## Searching among crystals that contain strontium for a given band gap

Among 15 crystals that contain strontium, we seek one with a band gap of 3.458 eV (within 0.200 eV). Candidates are calculated singly, with optB88-vdW in CP2K 2026.2, until one meets this. The calculations use structures that had previously been relaxed with r2SCAN.

The mean atomic mass is already known for every candidate and is listed in the table below.

```
candidate                 mean atomic mass (u)
SrS2 (I4/mmm)                            50.58
SrC2S2N2 (C2/c)                          29.11
Sr3ZrHf2O9 (P4/mmm)                      57.00
SrTi2PbO6 (P4/mmm)                       48.65
SrMg2AlIn (I4mm)                         55.61
Sr2Au2AsP (P-6m2)                       112.51
SrSe2C2N2 (C2/c)                         42.51
Sr2Au3PdGe4 (Ibam)                      116.31
SrGa2H2 (P-3m1)                          45.82
Sr6BiPN2 (Fm-3m)                         79.37
Sr2Au3PdGe4 (I2_12_12_1)                116.31
Ba3SrTa2O9 (P6_3/mmc)                    67.03
BaSr2Ti3O9 (P4/mmm)                      40.01
Sr2Au3PdGe4 (C222)                      116.31
SrSeS (Cmme)                             66.22
```

The choice is guided by earlier results for crystals that contain strontium, in which those with a higher mean atomic mass mostly have a smaller band gap.

We start with Sr2Au2AsP. Its band gap is 0.000 eV.

That is too low, so the next candidate is a crystal with a lower mean atomic mass: SrSe2C2N2, whose mean atomic mass is 42.51 u. It gives 3.322 eV.

This is the crystal that was sought, so the search stops after two runs.